The search covers 10 crystals of space group I4/mcm that contain selenium. Sought: a maximum zone-centre phonon frequency without LO shift of 226 cm⁻¹ within 4 cm⁻¹, calculated with PET-OMAD-S in UPET, one candidate per run.

The mean atomic mass is already known for each candidate:

```
candidate  mean atomic mass (u)
LiInSe2                    69.9
ScInSe2                    79.4
InTlSe2                   119.3
GaTlSe2                   108.0
InSe                       96.9
NaPdPSe4                   68.0
AlInSe2                    74.9
NaInSe2                    73.9
InSbSe2                    98.6
ZnPbSe2                   107.6
```

The choice of candidate relies on earlier results for crystals of space group I4/mcm that contain selenium, in which a higher mean atomic mass mostly came with a lower maximum zone-centre phonon frequency without LO shift. Starting with InSbSe2, the maximum zone-centre phonon frequency without LO shift comes out as 158 cm⁻¹. Since the value is below the target, AlInSe2 follows, with its lower mean atomic mass of 74.9 u. It gives 234 cm⁻¹. Linear estimate from the last two results: mean atomic mass about 77.4 u. Closest remaining candidate ScInSe2 (79.4 u) gives 317 cm⁻¹. Contrary to the expected trend, ScInSe2 ends up further from the target. The mean atomic mass does not account for everything. Since the value is above the target, InSe follows, with its higher mean atomic mass of 96.9 u. It gives 230 cm⁻¹. That matches the target within tolerance. The search ends with this crystal.